The question is which of 10 crystals of space group F-43m has a maximum zone-centre phonon frequency without LO shift of 873 cm⁻¹, within 20 cm⁻¹. We calculate the maximum zone-centre phonon frequency without LO shift with LDA in SIESTA, one candidate at a time. We can start from what earlier calculations tell us, namely the mean nearest-neighbour distance of each candidate:

```
candidate  mean nearest-neighbour distance (Å)
HgSO4                                   1.5893
MgGa4CdO8                               2.0003
Mg4HfSiO8                               1.8603
LiYCu4                                  2.5765
Li2CuPb                                 2.7249
NbMnAlCo                                2.5273
TiMnIrGe                                2.5585
Mn2FeSb                                 2.5339
HfMnIrGe                                2.6373
LiCdPtSn                                2.7962
```

We can lean on what is known for crystals of space group F-43m. There, those with a larger mean nearest-neighbour distance have mostly shown a lower maximum zone-centre phonon frequency without LO shift, and this guides the choice. For the first run we take TiMnIrGe and get 251 cm⁻¹. The value is below the target, so we move to Mg4HfSiO8, with its smaller mean nearest-neighbour distance of 1.8603 Å. It gives 863 cm⁻¹. That meets the target of 873 cm⁻¹ within the tolerance, so this crystal is the answer. The search took two runs.